Here the biaxial strain in the (0001) plane is varied until the density of InTe (P6_3/mmc) lies within 0.02 g/cm³ of 5.82 g/cm³. Every run uses PBE+D3(BJ) and the program VASP 6.6.1. The settings at which a run can be made are -3.6, -2.4, -1.2 and 0 %, and none besides.

Starting at −1.2 %, the result is 5.78 g/cm³. It is known that stretching a crystal usually lowers its density. With the present result too low, that points us towards −3.6 %, and the calculation there gives 5.99 g/cm³.

The runs at −3.6 % and −1.2 % bracket the target. A run at −2.4 %, inside that interval, yields 5.88 g/cm³. Between −2.4 % and −1.2 % there are no further settings, and although their results straddle 5.82 g/cm³, neither is close enough. We report −1.2 % as the closest, at 5.78 g/cm³. Drawing a straight line between the two results, the target would be met at about −1.7 %.